To establish the pressure at which the lattice parameter c of GePb3 (P-4m2) equaled 6.6964 Å to within 0.0070 Å, a series of PET-OMAD-S calculations was run in UPET 0.3.1. Only the settings 0, 1, 2 and 3 GPa were available for the calculations.

The search began at 0 GPa, which gave 6.7540 Å.

The result was too high, so the next setting was taken on the side indicated by the relation that pressure usually shortens the lattice parameters. 1 GPa was then calculated, giving 6.7008 Å.

This value fell within the tolerance, so the search was concluded after two runs.